This search covers 17 films with (11-20) faces. It looks for an ionisation energy of 4.30 eV, within 0.10 eV. Each run is an r2SCAN+D3(BJ)-ATM calculation in the unnamed code for a single candidate. Input data: the band gap of each candidate, from earlier calculations.

| candidate | crystal structure | film | band gap (eV) |
|---|---|---|---|
| InP(11-20) | wurtzite | 8.4 Å | 1.9 |
| CuScO2(11-20) | R-3m | 9.6 Å | 2.6 |
| Ga2SbP(11-20) | R3m | 6.2 Å | 0.3 |
| ScInN2(11-20) | P3m1 | 3.6 Å | 1.8 |
| SrTa2O6(11-20) | P-31m | 5.3 Å | 4.9 |
| ZnAlPS(11-20) | R3m | 9.6 Å | 2.1 |
| Zr2AuIrSn2(11-20) | R3m | 4.5 Å | 0.3 |
| In4CdSb4S(11-20) | R3m | 4.5 Å | 1.5 |
| Ga2SbAs(11-20) | P3m1 | 4.2 Å | 1.8 |
| MgZn2O3(11-20) | P3m1 | 9.8 Å | 2.1 |
| KSrCO3F(11-20) | P-6m2 | 13.1 Å | 4.3 |
| MgSnO3(11-20) | R-3 | 8.0 Å | 2.0 |
| Si2GeSnC2(11-20) | P3m1 | 3.5 Å | 0.8 |
| KBrO3(11-20) | R3m | 11.8 Å | 4.5 |
| LiTaO3(11-20) | R3c | 7.8 Å | 3.6 |
| Ca2NCl(11-20) | R-3m | 7.2 Å | 1.5 |
| Al3InBAs5(11-20) | R3m | 5.9 Å | 0.3 |

For films with (11-20) faces, earlier results link the band gap to the ionisation energy. A larger band gap mostly means a higher ionisation energy. Candidates are chosen accordingly.

The first calculation is for KSrCO3F(11-20). The result is 5.76 eV. Too high. The next pick is CuScO2(11-20), whose band gap is smaller, at 2.6 eV. It gives 4.26 eV. This is the crystal looked for. The search concludes.